# Finding the share of Sc replaced by In that gives CuScO2 (R-3m) a chosen mean nearest-neighbour distance

Let's find the share of Sc replaced by In at which the mean nearest-neighbour distance of CuScO2 (R-3m) hits 1.9144 Å, within 0.0010 Å. We use the unnamed code with LDA+U for each run. The list of possible settings is short: 0, 33.3, 66.7 and 100 %. Nothing outside that list can be run.

Starting at 33.3 %, we get 1.8988 Å.

That is too low, and from one run we can't tell which way to go. So we try 0 % as well, which gives 1.8901 Å.

A straight line through the last two runs reaches the target at about 93 %. The nearest setting we can use is 100 %, and it gives 1.9143 Å.

That is within the tolerance of the target, so the search ends here.